**Target Grüneisen parameter of CsBr (CsCl type) via control of pressure**

Objective: find the pressure at which the Grüneisen parameter of CsBr (CsCl type) reaches 1.67 within 0.03. Each run is a PBEsol calculation in Quantum ESPRESSO 7.5. Runs are available only at the following settings: 0, 2, 4 and 8 GPa.

First run: setting 8 GPa, result 1.57. First run: boundary setting, value too low. Consequently only one direction is open. The next run, with 4 GPa, returns 1.72. 4 GPa and 8 GPa are neighbouring settings, and the target of 1.67 lies between their results. Neither result is within the tolerance. The closer one is obtained with 4 GPa: 1.72. Linear interpolation between the two results reaches the target at about 5.3 GPa.